Setting the volume per atom of Ti (fcc) by adjusting the strain along [110] under uniaxial stress

I want the strain along [110] under uniaxial stress at which Ti (fcc) has a volume per atom of 16.683 Å³, to within 0.006 Å³. To find it, I run PBEsol calculations in VASP 6.6.1. The settings available to me are -0.8, 0, +0.8 and +1.6 %, and nothing in between.

My first calculation is at +0.8 %, and the result is 16.640 Å³. So far the value is too low. From physics, stretching a crystal usually gives it more volume. I therefore continue with +1.6 %, and the result is 16.681 Å³. This is within the tolerance, so the search ends here after two runs.